The volume per atom of ZnCu2GeSe4 (I-42m) and the pressure that delivers it

We set out to find which pressure gives ZnCu2GeSe4 (I-42m) a volume per atom of 20.89 Å³, within 0.03 Å³, by calculating with PBEsol in VASP 6.6.1. The calculations can only be run at a fixed set of settings, however: 0, 0.5, 1 and 2 GPa.

The first run, at 0 GPa, gives 21.46 Å³.
So far the value is too high. Since pressure lowers the volume per atom, the next setting to try is 0.5 GPa, which gives 21.31 Å³.
If the last two results are joined by a straight line, the target lies at about 1.90 GPa. The nearest setting available, 2 GPa, gives 20.89 Å³.
That is within the tolerance, so the search stops here.

The table that follows brings together every run mentioned so far, in the order in which it was made.

```
pressure (GPa),volume per atom (Å³)
0,21.46
0.5,21.31
2,20.89
```